**Matching a required lattice parameter b within a set of crystals of space group Ccce**

Using PET-MAD-S 1.6 in UPET 0.3.1, the lattice parameter b is calculated for one candidate after another, in order to find which of 14 crystals of space group Ccce reaches 11.612 Å within 0.100 Å.

The candidates are listed below together with their known mean atomic mass.

```json
[
  {"candidate": "AuSi4", "mean atomic mass (u)": 62},
  {"candidate": "In4Cu", "mean atomic mass (u)": 105},
  {"candidate": "AuSn4", "mean atomic mass (u)": 134},
  {"candidate": "PtGe4", "mean atomic mass (u)": 97},
  {"candidate": "AuBi4", "mean atomic mass (u)": 207},
  {"candidate": "PtSn4", "mean atomic mass (u)": 134},
  {"candidate": "In4Au", "mean atomic mass (u)": 131},
  {"candidate": "AuPb4", "mean atomic mass (u)": 205},
  {"candidate": "PdSn4", "mean atomic mass (u)": 116},
  {"candidate": "AuGe4", "mean atomic mass (u)": 97},
  {"candidate": "PdPb4", "mean atomic mass (u)": 187},
  {"candidate": "Ag4Bi", "mean atomic mass (u)": 128},
  {"candidate": "IrSn4", "mean atomic mass (u)": 133},
  {"candidate": "Cd4Au", "mean atomic mass (u)": 129}
]
```

The choice is guided by earlier results for crystals of space group Ccce: where the mean atomic mass is higher, the lattice parameter b is mostly larger as well. Starting with AuPb4, the calculated lattice parameter b is 12.506 Å. The value is too high. Taking AuSn4 next, whose mean atomic mass is 134 u and thus lower, gives 12.005 Å. A straight line through the last two results puts the target at a mean atomic mass of about 78 u. Of the crystals left, AuSi4 comes nearest, with 62 u. It gives 10.412 Å. The last two results suggest, by a linear estimate, a mean atomic mass of about 116 u. PdSn4 is closest among those left, at 116 u. It yields 11.687 Å. The search is thus complete: this crystal meets the requirement within the tolerance.